Finding the pressure that gives K2Se (antifluorite) a chosen lattice parameter a

At what pressure does the lattice parameter a of K2Se (antifluorite) reach 7.23 Å, within 0.02 Å? We answer this with calculations using PBEsol in CP2K 2026.2. Only the following settings are available for runs: 0, 1, 2 and 4 GPa.

At 0 GPa, the starting point, the result is 7.64 Å.

Because pressure usually shortens the lattice parameters, a result that is too high points toward 2 GPa. Running at 2 GPa, we obtain 7.40 Å.

From a straight line through the last two points we estimate 3.4 GPa. The closest setting available is 4 GPa, giving 7.23 Å.

That is within the tolerance, and the search is complete.